At what biaxial strain in its plane does GaSe (single layer) have an ionisation energy of 5.89 eV, within 0.01 eV? This is determined by calculation, using PBEsol in VASP 6.6.1. For this study, calculations are possible at -0.8, 0, +0.8 and +1.6 % and at no other setting.

The initial run was made at 0 % and gave 5.85 eV.

That is too low. To establish the direction, a second run at −0.8 % was made, giving 5.89 eV. This meets the target of 5.89 eV within tolerance. The search is complete after two runs.